### Which biaxial strain in the (001) plane gives SiGeN2O (P2_1) the required mean nearest-neighbour distance

The task is to find the biaxial strain in the (001) plane at which the mean nearest-neighbour distance of SiGeN2O (P2_1) reaches 1.708 Å, within 0.001 Å. PBEsol calculations in Quantum ESPRESSO provide the answer. The available runs cover -2.4, -1.2, 0, +1.2 and +2.4 % and no settings in between.

The first run, at 0 %, gives 1.699 Å. The current result is too low, and stretching a crystal usually moves its atoms apart. The search therefore tries +1.2 % next and obtains 1.703 Å. The linear estimate from the last two runs puts the target near +2.7 %. We run the closest setting, +2.4 %, and get 1.708 Å. That result meets the tolerance, and the search ends after three runs.